The question is at which share of O replaced by S the formation energy of Sr2CuO3 (Immm) reaches -1.6055 eV/atom, within 0.0400 eV/atom. I answered it with MACE-MPA-0 calculations in MACE. We can run the calculations at 0, 33.3, 66.7 and 100 % and at no other setting.

I started at 33.3 %, which gives -1.7618 eV/atom. That is too low, and one run does not show which way to go, so the second run is at 0 %. It gives -2.2218 eV/atom. That moved away from the target, so I switched to 66.7 %, on the opposite side, which gives -1.6327 eV/atom. That meets the target within the tolerance, and the search ends there.